### Finding the share of Si replaced by Sn that gives SiGe (zinc blende) a set mean nearest-neighbour distance

The task is to set the share of Si replaced by Sn so that the mean nearest-neighbour distance of SiGe (zinc blende) is 2.5355 Å, give or take 0.0080 Å. We use PBE calculations in VASP. Only the following settings are possible for the runs: 0, 25, 50, 75 and 100 %.

The first result, at 75 %, is 2.5538 Å. That is too high. To find out which way to go, we make a second run at 50 %. The result is 2.5142 Å. The settings 50 % and 75 % are neighbours. The target of 2.5355 Å lies between their results. Neither result is within the tolerance. The closest one is 75 %, with 2.5538 Å. A straight line between the two results reaches the target at about 63 %.